### Candidate search for a given density of states near the Fermi level among crystals of four elements

Search among 10 crystals of four elements for a density of states near the Fermi level of 0.11 states/eV per atom, within 0.01 states/eV per atom. Method: r2SCAN+D3(BJ) in GPAW, one candidate per run. The calculations use structures relaxed earlier with r2SCAN. Candidates, with mean atomic mass as already known:

```
candidate	structure	mean atomic mass (u)
ZnCu2PbS4	I-42m	66
NaSr2SiBr	P4mm	61
InBSbP	P3m1	70
GaIn2BiP2	P3m1	95
GaInSbP	P4mm	84
ZnInBiTe	R3m	129
Ba2CuAuAs2	P-6m2	114
InCu3Ag2Sn2	Pm	95
ZnPbSeS	P4/mmm	96
NaSr2SiCl	P4mm	52
```

The choice relies on earlier results for crystals of four elements: where the mean atomic mass is higher, the density of states near the Fermi level is mostly lower.

First candidate: InBSbP. Its density of states near the Fermi level is 0.30 states/eV per atom.

Above target. Ba2CuAuAs2, whose mean atomic mass is higher at 114 u, gives 0.08 states/eV per atom.

That is too low. Next comes a crystal with a lower mean atomic mass: ZnPbSeS, at 96 u. It gives 0.19 states/eV per atom.

Outcome: no match. Expected mean atomic mass: 96 u to 114 u, based on results to date and the rule guiding the search. Untried candidates in this interval: none. Closest: Ba2CuAuAs2, at 0.08 states/eV per atom. Total: three runs.